Which of 12 crystals of space group Cm has a shear modulus of 5.75 GPa, to within 1.00 GPa? We calculate the shear modulus with PET-OMat-S+D3(BJ) in UPET 0.3.1, one candidate at a time. Below is the mean nearest-neighbour distance of each candidate, taken from earlier calculations.

```json
[
  {"candidate": "WMo3S8", "mean nearest-neighbour distance (Å)": 2.399},
  {"candidate": "W2Mo2SeS7", "mean nearest-neighbour distance (Å)": 2.412},
  {"candidate": "Al6SbAs3P2", "mean nearest-neighbour distance (Å)": 2.420},
  {"candidate": "Bi2I5Br", "mean nearest-neighbour distance (Å)": 3.019},
  {"candidate": "ZrHf3Se3S5", "mean nearest-neighbour distance (Å)": 2.572},
  {"candidate": "Bi4TeSe5", "mean nearest-neighbour distance (Å)": 2.921},
  {"candidate": "In8Te2Se3S3", "mean nearest-neighbour distance (Å)": 2.645},
  {"candidate": "Al8Te2Se3S3", "mean nearest-neighbour distance (Å)": 2.431},
  {"candidate": "Al5Ga3Sb2As6", "mean nearest-neighbour distance (Å)": 2.480},
  {"candidate": "Ga5InSe6", "mean nearest-neighbour distance (Å)": 2.484},
  {"candidate": "GeSnBi4Te8", "mean nearest-neighbour distance (Å)": 3.019},
  {"candidate": "Ga8Te2Se3S3", "mean nearest-neighbour distance (Å)": 2.447}
]
```

To choose the next candidate, we use a trend seen in earlier results for crystals of space group Cm: where the mean nearest-neighbour distance is larger, the shear modulus is mostly lower.

The first candidate is Al6SbAs3P2, and its shear modulus comes out as 38.40 GPa. The result is above the target. We therefore try Bi2I5Br, with a larger mean nearest-neighbour distance of 3.019 Å, and obtain 5.71 GPa. That is close enough to the target of 5.75 GPa, so this crystal is our answer.